One at a time, candidates from 9 crystals that contain copper are calculated with revPBE in Quantum ESPRESSO until one shows a minimum direct gap of 2.560 eV, within 0.070 eV. The crystal structures had been relaxed beforehand with PBEsol. The candidates and their known mean atomic masses are as follows.

```
candidate  structure  mean atomic mass (u)
CuScO2      P6_3/mmc                 35.12
CdCu2SnO4       C2/m                 52.78
ScInCu2O4       P2/m                 43.86
AlInCu2O4       P2/m                 41.61
InCuO2      P6_3/mmc                 52.59
GaInCu2O4       P2/m                 46.95
GaCuO2      P6_3/mmc                 41.32
Cu2O           Pn-3m                 47.70
AlCuO2      P6_3/mmc                 30.63
```

Earlier results for crystals that contain copper show that those with a higher mean atomic mass mostly have a smaller minimum direct gap. This relation guides the choice among the candidates.

1. The first candidate is CdCu2SnO4, whose minimum direct gap comes out as 0.460 eV.
2. Since the value is too low, AlCuO2 is chosen next for its lower mean atomic mass of 30.63 u. It yields 2.544 eV.

It is thus the crystal that was looked for.